Matching a required work function within films with (10-10) faces

Among 13 films with (10-10) faces, the aim is a work function of 4.58 eV (tolerance 0.06 eV). Candidates are calculated one by one using LDA in CP2K.

For each candidate, the mean nearest-neighbour distance is known from earlier calculations and is listed below.

\begin{tabular}{lrrr}
\hline
candidate & crystal structure & film & mean nearest-neighbour distance (Å) \\
\hline
Zn3Ga2(10-10) & – & 12 Å, Ga at the surface & 2.5967 \\
La(10-10) & – & 10 Å, La at the surface & 3.4739 \\
CdNiSn2(10-10) & – & 7 Å, Sn at the surface & 2.5673 \\
La2Y(10-10) & – & 10 Å, Y at the surface & 3.4849 \\
Zr(10-10) & hcp & 11.0 Å & 3.0715 \\
RbC8(10-10) & P6/mmm & 12.9 Å & 1.5956 \\
Ni3Sn(10-10) & P6\_3/mmc & 9.1 Å & 2.4431 \\
NiCuSb2(10-10) & P-3m1 & 10.5 Å & 2.5007 \\
NiTe(10-10) & – & 14 Å, Te at the surface & 2.5739 \\
NiTe2(10-10) & CdI2 type & 10.0 Å & 2.5048 \\
SiC(10-10) & NiAs type & 4.9 Å & 1.9434 \\
Zn(10-10) & – & 12 Å, Zn at the surface & 2.6111 \\
Y(10-10) & hcp & 9.3 Å & 3.3681 \\
\hline
\end{tabular}

Prior data on films with (10-10) faces link a larger mean nearest-neighbour distance with a smaller work function in most cases. This relation directs the search. We start with Y(10-10), which gives 3.56 eV. To raise the result, the search moves to a smaller mean nearest-neighbour distance with Zn(10-10) (2.6111 Å), which gives 4.56 eV. This is the crystal sought, and the search ends after two runs.